**Finding the biaxial strain in the (0001) plane at which HfS2 (CdI2 type) reaches a target band gap**

The goal is a band gap of 1.77 eV for HfS2 (CdI2 type), within 0.03 eV, by adjusting the biaxial strain in the (0001) plane. The runs below were done with HSE06@PBE in GPAW 26.7.0. All structures used here come from an earlier relaxation with PBE+D3(BJ). Runs can be set up at -3, -1.5, 0, +1.5 and +3 %, but not at any setting other than these.

Starting at −1.5 %, the calculation gives 1.64 eV. Too low so far. To see which way the value moves, a second run at +1.5 % is needed, and it gives 1.85 eV. The linear estimate from the last two runs is about +0.4 %. The nearest setting I can use is 0 %, and it gives 1.75 eV. That falls within the tolerance around the target, which ends the search.

Below is a summary of the runs discussed so far, listed in the order they were done.

```
strain (%)  band gap (eV)
−1.5                 1.64
1.5                  1.85
0                    1.75
```